Our goal is a maximum zone-centre phonon frequency without LO shift of 618 cm⁻¹ for SrBi2O6 (P-31m), within 3 cm⁻¹, and the setting we can change is the pressure. We find it by running PBEsol calculations in the unnamed code. Only the following settings are open to us for calculations: 0, 3, 6, 9 and 12 GPa. Any answer must come from one of these.

To start, we run the calculation at 3 GPa. It gives 578 cm⁻¹. So far the value is too low. To learn which way to move, we need a second point, and we take it at 0 GPa. The result is 560 cm⁻¹. A straight line through the last two runs reaches the target at about 9.7 GPa. The nearest setting available is 9 GPa, and it gives 609 cm⁻¹. A linear estimate from the last two runs puts the target at about 10.7 GPa. The nearest setting we can use is 12 GPa, which gives 624 cm⁻¹. The search ends without a matching setting. The target of 618 cm⁻¹ lies between the results for 9 GPa and 12 GPa, which are neighbouring settings, but neither result is within the tolerance. The closer of the two is 12 GPa, with 624 cm⁻¹. A straight line between the two results would reach the target at about 10.8 GPa.